The shear modulus of crystals that contain scandium and the search for a target value

Here, 11 crystals that contain scandium are candidates. One of them should have a shear modulus of 56 GPa, within 6 GPa. The candidates are calculated one by one with PET-MAD-S 1.6, using UPET.

For each candidate, formation energy has already been calculated. The results are given in the table.

| candidate | structure | formation energy (eV/atom) |
|---|---|---|
| Y2ScInN4 | R-3m | −1.5299 |
| Sc3ZrN4 | Pm-3m | −2.2012 |
| LiScN2F2 | P2_1/c | −2.0853 |
| ScIn5N6 | P31m | −0.4097 |
| ScAlIn2N4 | Pm | −0.8924 |
| Lu2ScGa9 | P-3m1 | −0.5196 |
| YSc2InN4 | P4mm | −1.5580 |
| Sc2TaNbN4 | P-6m2 | −1.9068 |
| Sc6GaInN8 | Fmm2 | −1.6165 |
| ScInN2 | C2/m | −1.0616 |
| ThSc3 | Cu3Au type | 0.0180 |

The choice is guided by earlier results for crystals that contain scandium. In these, a higher formation energy mostly went with a lower shear modulus.

First, ThSc3 is calculated. The result is 21 GPa. The result is too low. A lower formation energy is therefore sought. Lu2ScGa9 is chosen (−0.5196 eV/atom), and it gives 53 GPa. With this crystal, the search is complete after two runs.